At what biaxial strain in the (11-20) plane does the in-plane stress of NiAuPdSn (P3m1) come to 1.353 GPa within 0.300 GPa? I determined this with PET-MAD-S 1.6 calculations in UPET 0.3.1. The available runs cover -2.4, -1.2, +1.2 and +2.4 % and nothing in between.

At +2.4 % the result is 2.568 GPa. With the value too high, I used what is known from physics: more stretching needs more tensile stress. That pointed me to +1.2 %, and the run gave 1.446 GPa. That is within the tolerance, so I ended the search here after two runs.